## Searching chlorine-doped crystals for a wanted change in volume per atom

Among 12 chlorine-doped crystals, which one reaches a change in volume per atom of 5.96 %, to within 0.20 %? Candidates are calculated one by one with r2SCAN in the unnamed plane-wave code. The distance to the site's neighbours of each candidate is known from earlier calculations and is listed below.

```
candidate     crystal structure                      defect  mean distance to neighbours (Å)
Zn3Cd2Te2S3                 R3m  Cl-doped, cell of 40 atoms                           2.6908
PdS                      P4_2/m  Cl-doped, cell of 32 atoms                           2.4426
ZrO2                     rutile  Cl-doped, cell of 24 atoms                           2.5444
Ti3Se4                   P6_3/m  Cl-doped, cell of 28 atoms                           2.5970
Hg4TeS3                   P-43m  Cl-doped, cell of 32 atoms                           2.8755
GeSnSeS3                     P1  Cl-doped, cell of 36 atoms                           2.6401
Cd3Hg3Te4Se2                 Cm  Cl-doped, cell of 24 atoms                           3.0244
CuPN2                     I-42d  Cl-doped, cell of 32 atoms                           2.1701
W2MoN3                      R32  Cl-doped, cell of 24 atoms                           2.4357
MgPt5P                   P4/mmm  Cl-doped, cell of 28 atoms                           2.5335
Ta2O5                      Cmmm  Cl-doped, cell of 28 atoms                           2.4720
Li3AsO4                  Pmn2_1  Cl-doped, cell of 32 atoms                           2.3213
```

For chlorine-doped crystals, earlier results suggest that a larger distance to the site's neighbours mostly goes with a smaller change in volume per atom, and the choice of candidates follows this. Starting with Cl-doped Ti3Se4, the change in volume per atom is -0.33 %. Since the value is too low, a smaller distance to the site's neighbours is needed. Cl-doped CuPN2 has 2.1701 Å and gives 5.89 %. With this, the crystal that meets the target of 5.96 % is found, and the search ends.